# Selecting a crystal from crystals of space group Cm that contain sulfur by its formation energy

The task is to find, among 11 crystals of space group Cm that contain sulfur, a crystal with a formation energy of −0.718 eV/atom to within 0.050 eV/atom. Each candidate is calculated in turn with PET-MAD-S 1.6+D3(BJ) in UPET. Earlier calculations provide the mean nearest-neighbour distance for every candidate, as summarised below.

| candidate | mean nearest-neighbour distance (Å) |
|---|---|
| Bi3SbTe3Se2S | 2.8842 |
| Bi6Te3Se4S2 | 2.8907 |
| BiSb3Te4S2 | 2.8795 |
| Mg5PbSe3S3 | 2.4941 |
| ZrHf3Se7S | 2.6258 |
| Sb4Te3S3 | 2.7607 |
| TiPtSe2S2 | 2.4108 |
| In4Se3S | 2.5986 |
| Sb4TeSe3S2 | 2.7499 |
| In4Te2SeS | 2.6998 |
| HfPtSe2S2 | 2.4687 |

For crystals of space group Cm that contain sulfur, earlier results indicate that the formation energy is mostly higher where the mean nearest-neighbour distance is larger, and the search made use of this.

The first candidate is TiPtSe2S2, whose formation energy comes out as −0.909 eV/atom. The value falls short of the target, so the next candidate has a larger mean nearest-neighbour distance. This is HfPtSe2S2, with 2.4687 Å, and it gives −1.016 eV/atom. The result for HfPtSe2S2 moved away from the target, against the rule of thumb, so the mean nearest-neighbour distance is not all that counts. The search continues. To raise the result, we choose a crystal with a larger mean nearest-neighbour distance, In4Se3S at 2.5986 Å, which gives −0.691 eV/atom. This crystal therefore meets the target of −0.718 eV/atom, which completes the search after three runs.